Task: among 11 films that contain sulfur, identify one whose ionisation energy is 5.0 eV to within 0.1 eV. The ionisation energy is obtained with PBEsol calculations in GPAW, one crystal at a time. From earlier calculations, the band gaps of the candidates are as follows.

| candidate | crystal structure | film | band gap (eV) |
|---|---|---|---|
| Te8S(100) | C2 | 3.7 Å | 1.01 |
| LiGaS2(10-10) | P-3m1 | 15.3 Å | 1.35 |
| PbS(001) | rock salt | 17.7 Å | 0.86 |
| SnS2(110) | I-42d | 10.2 Å | 1.50 |
| SiS2(110) | I-42d | 13.6 Å | 2.38 |
| AlGa2InS6(010) | Cm | 5.5 Å | 1.61 |
| PbSnS2(110) | P4/mmm | 5.9 Å | 1.29 |
| GaCuTeS(11-20) | R3m | 4.0 Å | 1.70 |
| AgBiS2(11-20) | R-3m | 4.1 Å | 2.14 |
| Al3GaS6(010) | Cm | 5.4 Å | 1.66 |
| Cd4Se3S(010) | Cm | 4.3 Å | 2.20 |

Earlier results suggest that, for films that contain sulfur, a larger band gap usually comes with a higher ionisation energy, so we choose accordingly.

First, SiS2(110): 6.7 eV.

The result is too high, so a crystal with a smaller band gap comes next: LiGaS2(10-10), with a band gap of 1.35 eV. It gives 6.3 eV.

Too high. We therefore take PbS(001), whose band gap is smaller (0.86 eV), and obtain 4.4 eV.

A straight line through the last two results puts the target at a band gap of about 1.01 eV. Of those left, Te8S(100) is nearest (1.01 eV) and gives 5.0 eV.

This crystal therefore meets the requirement, which ends the search.